The task: find the strain along [001] under uniaxial stress that gives ScSb (rock salt) a Fermi velocity of 6.84 ×10⁵ m/s, within 0.01 ×10⁵ m/s. We calculate with LDA in SIESTA 5.4.2. The runs exist for -2, -1, 0, +1 and +2 %, and for no other settings.

We start at 0 %. The result is 6.95 ×10⁵ m/s.

The result lies too high. A single run cannot show the trend. We test -2 % and get 7.07 ×10⁵ m/s.

Fit a straight line to the last two points. It predicts the target at about +1.8 %. At +2 %, the nearest setting, we obtain 6.84 ×10⁵ m/s.

We are within the tolerance now, and the search stops after three runs.